Which of 10 crystals of space group P3m1 that contain nitrogen has a band gap of 0.80 eV, within 0.20 eV? To find out, we calculate the band gap for one candidate after another with PBEsol in the unnamed plane-wave code.

From previous calculations we already know the volume per atom of each candidate. These values are listed here.

| candidate | volume per atom (Å³) |
|---|---|
| ScAl7N8 | 10.9 |
| Ga7InN8 | 11.8 |
| AlGa7N8 | 11.3 |
| GaIn7N8 | 14.9 |
| Al7GaN8 | 10.6 |
| Ga3InN4 | 12.4 |
| AlIn7N8 | 14.7 |
| GaInN2 | 13.4 |
| GaIn3N4 | 14.4 |
| Ga2SbN | 18.5 |

The choice is guided by a pattern seen in earlier results for crystals of space group P3m1 that contain nitrogen: a larger volume per atom mostly comes with a smaller band gap. For GaIn3N4, the first candidate, the calculation yields 0.00 eV. Because the result is too low, we choose GaInN2 next, whose volume per atom of 13.4 Å³ is smaller. Its value is 0.31 eV. From a straight line through the previous two points, the target should correspond to a volume per atom near 11.8 Å³. Ga7InN8, with 11.8 Å³, is the closest candidate left and comes out at 1.43 eV. The linear estimate from the last two results is a volume per atom of about 12.7 Å³, so we take Ga3InN4, whose volume per atom of 12.4 Å³ is nearest among those left. It gives 0.68 eV. Since the result agrees with the target value, 0.80 eV, within the tolerance, this is the crystal we wanted.